Using GPAW with HSE06@PBE, the search determines the pressure at which the band gap of ZnSe (zinc blende) equals 2.37 eV, within a tolerance of 0.01 eV. The structures used here were relaxed beforehand with PBEsol, a separate method from the one used for the properties. Runs are possible only at the following settings: 0, 0.5, 1 and 1.5 GPa.

A first calculation at 1.5 GPa yields 2.48 eV. With the starting setting at the edge of what is available and its result above the target, the search can only proceed in one direction. It moves to 0.5 GPa, where the calculation returns 2.41 eV. Following a straight line through the previous two runs, the target should lie near −0.07 GPa. The nearest setting that can be used is 0 GPa, and it yields 2.37 eV. This result lies within the tolerance around the target of 2.37 eV, so the search stops here after three runs.